The question addressed here is at which biaxial strain in the (0001) plane the c-axis lattice thermal conductivity at 300 K of MgCO3 (R-3c) reaches 13.5 W/(m K), within 0.1 W/(m K). It is answered by PBEsol calculations in VASP. Calculations can be carried out only at -0.75, 0, +0.75 and +1.5 %.

The search begins at −0.75 %, where the value is 16.4 W/(m K). The search began at an extreme of the available settings. The value obtained there was too high, which leaves only settings on one side. Of these, 0 % is taken next and gives 15.6 W/(m K). A straight line through the last two runs reaches the target at about +1.97 %. The nearest available setting, +1.5 %, gives 13.6 W/(m K). The target, 13.5 W/(m K), is thus reached within the tolerance after three runs.